Using r2SCAN in VASP, we calculate the transverse speed of sound of 10 crystals that contain gallium one at a time until we find one that reaches 4.13 km/s within 0.10 km/s.

We already know the mean atomic mass of all the candidates, and it is given in the following table.

```
candidate          structure  mean atomic mass (u)
CsGaCl3     cubic perovskite                    62
SrGa2P2             P6_3/mmc                    58
GaPd5P                P4/mmm                    90
GaAlP2                   R3m                    40
Ga4Te2Se3S                Cm                    80
GaAlN2                    Cm                    31
Al3GaSb3As                Pm                    74
AgGaS2                 P-4m2                    60
YGa3              Cu3Au type                    75
Mg2Al3GaO8              R-3m                    23
```

Within crystals that contain gallium, earlier results show that a lower transverse speed of sound is mostly found together with a higher mean atomic mass, and we let this guide the choice.

Our first choice is GaAlN2, for which we obtain 5.05 km/s.

As the last result is too high, we pick GaAlP2, whose mean atomic mass of 40 u is higher, and find 4.13 km/s.

The result lies close enough to the target of 4.13 km/s, and this crystal is therefore the one sought.